Searching films that contain aluminium for a chosen band gap

Among 13 films that contain aluminium, one was sought with a band gap of 2.235 eV, within 0.100 eV. The PBE calculations, run in VASP 6.6.1, took one candidate at a time.

The mean nearest-neighbour distance of the candidates had been calculated before, and the values appear in the table below.

```
candidate,crystal structure,film,mean nearest-neighbour distance (Å)
Al2O3(0001),R-3c,8.7 Å,1.81
CaAl2InAs(11-20),P3m1,4.4 Å,2.68
Al2GaAs2P(010),–,"12 Å, P at the surface",2.42
MgAl4(10-11),R-3m,10.1 Å,2.77
Sc2Al5N7(0001),–,"15 Å, Sc at the surface",1.91
LiAlO2(11-20),R-3m,8.4 Å,1.89
Al4Ni(001),I4/m,9.7 Å,2.50
AlGaBiAs(11-20),R3m,4.3 Å,2.52
AlCu(001),Pmmn,15.5 Å,2.56
NaAlAsI(110),Fmmm,8.8 Å,2.66
AlAg(001),I4_1/amd,8.4 Å,2.86
TiAlAgRu(110),F-43m,6.6 Å,2.63
Al3Pd2(0001),P-3m1,5.2 Å,2.57
```

The choice of candidates drew on a pattern seen earlier in films that contain aluminium: where the mean nearest-neighbour distance was larger, the band gap was mostly smaller.

1. The calculation for NaAlAsI(110), the first candidate, gave 0.653 eV.
2. The value was too low, pointing to a smaller mean nearest-neighbour distance. The next candidate, Al2GaAs2P(010) with 2.42 Å, gave 1.064 eV.
3. With the result too low, the next pick was Sc2Al5N7(0001), whose mean nearest-neighbour distance was smaller at 1.91 Å. It gave 2.220 eV.

This crystal met the target, and the search ended there.